**Screening crystals that contain strontium by longitudinal speed of sound**

Goal: find which of 9 crystals that contain strontium has a longitudinal speed of sound of 4.350 km/s, within 0.070 km/s. We calculate the longitudinal speed of sound one candidate at a time with SevenNet-0 in SevenNet.

Below is the volume per atom per candidate, as found in earlier calculations.

```
candidate	structure	volume per atom (Å³)
BaSrTa2O6	Fm-3m	13.819
Sr2TiNbO6	Fm-3m	12.972
BaSrIn2O5	Cm	16.988
SrLa3Bi2	Immm	35.609
Sr2Ti2P2OF2	I4/mmm	16.486
Sr3BPO3	P6_3/mmc	19.596
Sr2HfRuO6	P4/mmm	13.453
SrCl2	fluorite	29.212
SrAs2H4O8	P-1	12.371
```

For crystals that contain strontium, past results show volume per atom and longitudinal speed of sound mostly moving in opposite directions: a larger volume per atom, a lower longitudinal speed of sound. That steers the search.

Run 1 is Sr2TiNbO6, and the longitudinal speed of sound comes out as 7.076 km/s. Too high, so we chose SrLa3Bi2, with a larger volume per atom of 35.609 Å³. It gives 2.684 km/s. Going by a linear estimate, the target sits at a volume per atom of about 27.022 Å³. We ran SrCl2 (29.212 Å³), the closest left, and got 4.380 km/s. This is the crystal we were looking for, found after three runs.